The objective was an elastic constant C11 of 147.48 GPa, within 3.00 GPa, from one of 8 crystals that contain niobium. Candidates were calculated one after another in the unnamed code with rVV10.

From earlier calculations, the volume per atom was available for every candidate:

```
candidate         volume per atom (Å³)
NbPt3S8 (P-3m1)                 19.994
NbWMo2S8 (P-6m2)                18.902
NbWSe4 (P-6m2)                  22.125
TaNb3S8 (P-3m1)                 19.963
NbWTe4 (P-6m2)                  27.369
NbWS4 (P-6m2)                   19.301
Nb3SnS8 (P-3m1)                 21.649
NbSe2 (P6_3/mmc)                23.046
```

The choice was guided by earlier results for crystals that contain niobium, among which a larger volume per atom mostly went with a lower elastic constant C11.

A first calculation for NbSe2 returned 131.26 GPa.

Too low. The next candidate, Nb3SnS8, had a smaller volume per atom (21.649 Å³) and gave 127.47 GPa.

For Nb3SnS8, the value went the wrong way despite the volume per atom. Other factors evidently played a part, and the search went on. To bring the value up, a smaller volume per atom was needed. TaNb3S8, at 19.963 Å³, was calculated and returned 147.28 GPa.

The result met the target of 147.48 GPa within the tolerance, so this was the crystal being sought.